## Finding the biaxial strain in the (110) plane that gives K2NaScF6 (P4/mmm) a chosen density

Goal: a density of 2.654 g/cm³ for K2NaScF6 (P4/mmm), within 0.005 g/cm³, by choosing the biaxial strain in the (110) plane. Method: PBE, run in VASP 6.6.1. Only the settings -0.8, 0, +0.8 and +1.6 % are open to us.

At +1.6 %, the first run yields 2.622 g/cm³. So far the value is too low. We know that stretching a crystal usually lowers its density. The search therefore moves to 0 %. The result is 2.684 g/cm³. The last two runs define a straight line. That line hits the target at roughly +0.77 %. The run at +0.8 %, the nearest setting, gives 2.653 g/cm³. This falls within the tolerance. No further runs are needed.